Crystals of space group R3m: screening by minimum direct gap

The aim is to find which of 12 crystals of space group R3m has a minimum direct gap of 0.8 eV, within 0.1 eV. The minimum direct gap is calculated for one candidate at a time with rev-vdW-DF2 in Quantum ESPRESSO 7.5.

For each candidate, the mean atomic mass is known in advance. The values are:

```
candidate	mean atomic mass (u)
KScH2F2	20.7
ScInAsCl	67.5
SrSnI2Br2	103.3
MgSnTeS	75.7
Ga2AsBr	73.6
GeSb2Te3S	104.4
GaIn3Se2S2	79.5
Ge4SnTe4Se	99.9
AlSe	53.0
GeBi2Se4	115.2
MoSe2	84.6
SiPbSbAs	108.0
```

Earlier results for crystals of space group R3m show that a higher mean atomic mass mostly goes with a smaller minimum direct gap. This tendency guided the choice of candidates.

The first calculation, for GaIn3Se2S2, yields a minimum direct gap of 0.3 eV. Since the result is too low, ScInAsCl is chosen next for its lower mean atomic mass of 67.5 u. Its calculated value is 1.5 eV. By a straight line through the last two points, the target corresponds to a mean atomic mass of about 74.5 u. Ga2AsBr, with 73.6 u, is the closest of the remaining crystals and gives 1.2 eV. To lower the result, a candidate with a higher mean atomic mass is selected: MgSnTeS (75.7 u), giving 0.8 eV. Its value lies within the tolerance, and it is thus the crystal sought.